TaWMo2 (P2/m): the biaxial strain in the (001) plane needed for a target volume per atom

For TaWMo2 (P2/m), the biaxial strain in the (001) plane is sought that brings the volume per atom to 16.237 Å³, within 0.030 Å³, using PET-OMAD-S calculations in UPET. The accessible settings are limited to -2, -1, 0, +1 and +2 %.

At −1 %, the first run yields 15.794 Å³.

The value so far is too low. Since stretching a crystal usually gives it more volume, the next run uses +1 %, which gives 16.082 Å³.

A straight line through the last two runs reaches the target at about +2.1 %. The nearest available setting, +2 %, gives 16.242 Å³.

That result meets the target of 16.237 Å³ within the tolerance. The search stops after three runs.

The table gives every run from this text, in order of execution.

| strain (%) | volume per atom (Å³) |
|---|---|
| −1 | 15.794 |
| 1 | 16.082 |
| 2 | 16.242 |